**Finding the strain along [001] under uniaxial stress that gives TiO2 (P4_2/mnm) a chosen uniaxial stress**

The aim here is to find the strain along [001] under uniaxial stress at which TiO2 (P4_2/mnm) has a uniaxial stress of -7.366 GPa, within 0.700 GPa. The uniaxial stress was calculated with Buckingham in LAMMPS 22 Jul 2025. Runs could be performed only at -2, -1, +1 and +2 %.

A first run at +2 % gives 7.082 GPa. Our value is too high. We know that more stretching needs more tensile stress, so the next setting to try is +1 %, and it yields 3.599 GPa. Fitting a straight line to the last two points gives an estimate of about -2.1 %. The next run is at the nearest available setting, -2 %, and gives -7.506 GPa. The result falls within the tolerance, which completes the search after three runs.